Selection of a crystal by shear modulus from crystals that contain indium

Among 10 crystals that contain indium, the search looks for a shear modulus of 62 GPa, allowing 2 GPa. Each candidate is calculated separately with SevenNet-l3i5 in SevenNet 0.13.0. The table lists the formation energy of every candidate, taken from earlier calculations.

\begin{tabular}{lr}
\hline
candidate & formation energy (eV/atom) \\
\hline
In3AuAs3P (Amm2) & -0.10 \\
Sr4InAuN2 (Amm2) & -0.58 \\
ScGaIn2O6 (P-6m2) & -2.10 \\
InP (wurtzite) & -0.21 \\
ScIn3N4 (P3m1) & -0.37 \\
AlInCu2O4 (P-31m) & -1.57 \\
Zr3InN4 (Pm-3m) & -1.13 \\
Na3InO2 (Pmmm) & -0.91 \\
In2CO (R3m) & -0.18 \\
AlGaIn4As5P (Cm) & -0.30 \\
\hline
\end{tabular}

The choice of the next candidate follows a trend from earlier results for crystals that contain indium: where the formation energy is higher, the shear modulus is mostly lower.

Run 1: Sr4InAuN2, with a shear modulus of 19 GPa.

Below target, so the next candidate is AlInCu2O4, with a lower formation energy of -1.57 eV/atom. It gives 53 GPa.

Too low. A crystal with a lower formation energy is chosen, ScGaIn2O6 (-2.10 eV/atom), and gives 62 GPa.

This matches 62 GPa within the tolerance. The search ends here.